We look for the biaxial strain in the (001) plane that gives CaSn3Se2S2 (P4/mmm) a volume per atom of 23.544 Å³, within 0.080 Å³, using LDA calculations in CP2K. The available runs cover -2, -1, 0, +1 and +2 % and nothing in between.

We start at 0 % and obtain 24.228 Å³. So far the result is too high, and stretching a crystal usually gives it more volume. That points the search toward −1 %, where the value becomes 23.802 Å³. Drawing a straight line through the last two points puts the target near −1.6 %. The closest setting we can use is −2 %, and it yields 23.378 Å³. None of the settings works. The target of 23.544 Å³ lies between the values from −2 % and −1 %, adjacent settings that both fall outside the tolerance. Of these, −2 % is closer, with 23.378 Å³. Interpolating linearly, the target corresponds to about −1.6 %.